A band gap of 1.45 eV, within 0.10 eV, is sought among 10 crystals that contain magnesium. Candidates are calculated one after another with PBE+D3(BJ) in VASP.

Earlier calculations provide the formation energy of all candidates. They are collected in the table below.

| candidate | structure | formation energy (eV/atom) |
|---|---|---|
| MgCdI2Br2 | Pmm2 | -1.18 |
| MgHgH3F | Amm2 | -0.53 |
| Mg4I3Br5 | Cm | -1.59 |
| MgGe2O5 | Cmcm | -1.95 |
| MgCdSeS | P3m1 | -0.98 |
| Mg3AsP | Cmme | -0.46 |
| MgSnO3 | P4mm | -1.81 |
| MgCl2 | R-3m | -2.00 |
| Mg2CdCl6 | C2/m | -1.72 |
| Mg2PBr | R3m | -0.79 |

For crystals that contain magnesium, earlier results link a higher formation energy with a smaller band gap in most cases. The choice of the next candidate followed this rule.

The search begins with MgCl2, which gives 5.59 eV. This lies above the target. A higher formation energy is needed. MgHgH3F has -0.53 eV/atom and gives 0.32 eV. From the last two results, a linear estimate gives a formation energy of about -0.85 eV/atom. The next candidate is Mg2PBr, with -0.79 eV/atom. It gives 0.46 eV. This lies below the target. A lower formation energy is needed. MgCdI2Br2 has -1.18 eV/atom and gives 2.26 eV. The last two results define a straight line. It reaches the target near a formation energy of -1.00 eV/atom. MgCdSeS, with -0.98 eV/atom, is closest. It yields 1.46 eV. This crystal is therefore the one sought.